**Screening crystals that contain silicon for a target maximum atomic spin moment**

To find which of 15 crystals that contain silicon came to a maximum atomic spin moment of 1.91 μB, within 0.20 μB, candidates were calculated singly in VASP 6.6.1 with PBE+U.

The volume per atom of each candidate, known from earlier calculations, was as follows.

```
candidate     structure  volume per atom (Å³)
BaEu2Ir4Si16     I4/mmm                  18.4
LiEuPdSi2        P4/nmm                  19.4
CoAg5Si2O8           C2                  14.2
Lu2CoSi4O12        C2/m                  12.3
TiCo4SiO8            P1                  10.4
CdFeSi2O6          C2/c                  12.0
Gd2CoSi3         P6/mmm                  18.9
VCu2SiO5           P2_1                  11.0
CaEu2Ga3Si3    P6_3/mmc                  22.8
GdFe4Si2       P4_2/mnm                  13.6
GdHf2SiC           Cmcm                  19.6
Ni2Ag2Si2O7        Ama2                  13.1
K2CrSi3O9            P1                  14.6
EuTl3Si7           R-3c                  27.2
Rb3CrSi2O7         C2/c                  18.2
```

The search was guided by a trend seen earlier for crystals that contain silicon: where the volume per atom was larger, the maximum atomic spin moment was mostly larger as well.

First, Gd2CoSi3 was taken, giving a maximum atomic spin moment of 6.92 μB. Too high. The search moved to a smaller volume per atom and chose VCu2SiO5, at 11.0 Å³, which gave 1.86 μB. The crystal therefore met the requirement, and the search stopped here.